**Finding the right strain along [0001] under uniaxial stress for a chosen transverse strain in AlGaIn2Sn8P4 (P-6m2)**

At which strain along [0001] under uniaxial stress does the transverse strain of AlGaIn2Sn8P4 (P-6m2) reach 0.540 %, to within 0.050 %? Calculations with r2SCAN in the unnamed code can answer that. Runs are possible at -1.5, -0.75, +0.75 and +1.5 %, and at no other settings.

Starting at +0.75 %, the calculation gives -0.275 %.

It is well established that a crystal that is stretched in one direction usually shrinks across it. Given that the current value is too low, -1.5 % is the natural next choice, and it yields 0.508 %.

That is within the tolerance, so the search ends after two runs.